Finding the biaxial strain in the (0001) plane for a set mean nearest-neighbour distance in Ba2TiVS6 (P-3m1)

At which biaxial strain in the (0001) plane does the mean nearest-neighbour distance of Ba2TiVS6 (P-3m1) come to 2.6064 Å, within 0.0020 Å? Calculations with SevenNet-0 in SevenNet answer this. Runs are possible at -2, -1, 0, +1 and +2 % only.

At +2 %, the first calculation gives 2.6153 Å. The current value is too high. It is known that stretching a crystal usually moves its atoms apart. This points the search to 0 %, and the run there gives 2.5979 Å.

A linear estimate from the last two runs puts the target near +1.0 %. The run at +1 %, the closest setting available, gives 2.6067 Å. This meets the target: +1 % gives 2.6067 Å, after three runs.

The runs above are summarized in the next table, in the order in which they took place.

| strain (%) | mean nearest-neighbour distance (Å) |
|---|---|
| 2 | 2.6153 |
| 0 | 2.5979 |
| 1 | 2.6067 |